Target: a mean nearest-neighbour distance of 3.086 Å for CsH (rock salt), within 0.008 Å. Setting varied: share of Cs replaced by Rb. Method: PET-OMAD-S in UPET 0.3.1. Values are available at 0, 25, 50, 75 and 100 %. Other settings have no entries.

At 0 %, the first run gives 3.127 Å. The first result, from an end setting, was too high. Settings on one side are all that is left. We try 50 % next. The result is 3.053 Å.

By a straight line through the last two points, the target lies at about 28 %. Nearest setting: 25 %. Result: 3.088 Å. The result is within the tolerance, so no further run is needed.